The task is to find which of 12 crystals that contain boron reaches a volume per atom of 9.29 Å³ ±0.40 Å³. Candidates are run one by one with SCAN in VASP. Candidates and their known mean atomic mass:

| candidate | mean atomic mass (u) |
|---|---|
| B4P3N (P-43m) | 18.8 |
| Al2BN3 (P3m1) | 17.8 |
| Al3BSb4 (P-4m2) | 72.3 |
| Al2BAsP2 (I-4m2) | 33.6 |
| SrB6 (Pm-3m) | 21.8 |
| ScB3N4 (Amm2) | 16.7 |
| LaB6 (Pm-3m) | 29.1 |
| B2PN (P-4m2) | 16.7 |
| B2AsN (P-4m2) | 27.6 |
| RbZn2BO3F2 (R32) | 34.8 |
| InBN2 (R3m) | 38.4 |
| ScBN2 (P-4m2) | 20.9 |

Among crystals that contain boron, those with a higher mean atomic mass have mostly had a larger volume per atom in earlier results. That guides which candidate to try. InBN2 goes first and gives a volume per atom of 10.53 Å³. Too high. A lower mean atomic mass should help, so RbZn2BO3F2 (34.8 u) comes next and yields 15.81 Å³. RbZn2BO3F2 breaks the rule of thumb and moves away from the target. The mean atomic mass isn't everything. Since the value is too high, the next candidate is ScB3N4, whose mean atomic mass is lower (16.7 u). Result: 8.13 Å³. A linear estimate from the last two points gives a mean atomic mass of about 19.4 u. B4P3N (18.8 u) is nearest and gives 10.07 Å³. Since the value is too high, the next candidate is Al2BN3, whose mean atomic mass is lower (17.8 u). Result: 8.94 Å³. So this one matches 9.29 Å³, and the search ends here.